The question was which biaxial strain in the (001) plane gave SiGe2C (P-4m2) a density of 4.795 g/cm³, within 0.020 g/cm³. It was answered with calculations using r2SCAN in VASP. The set of settings at which runs could be made was restricted to -3, -1.5, 0, +1.5 and +3 %.

Starting at -3 %, the calculated value was 4.894 g/cm³.

Because stretching a crystal usually lowers its density, a result that was too high indicated which side to search next. The workflow ran 0 % and obtained 4.693 g/cm³.

A linear estimate from the last two runs put the target at about -1.5 %, so the next run was made at the nearest available setting, -1.5 %. It gave 4.792 g/cm³.

This value was accepted as within the tolerance, which ended the search.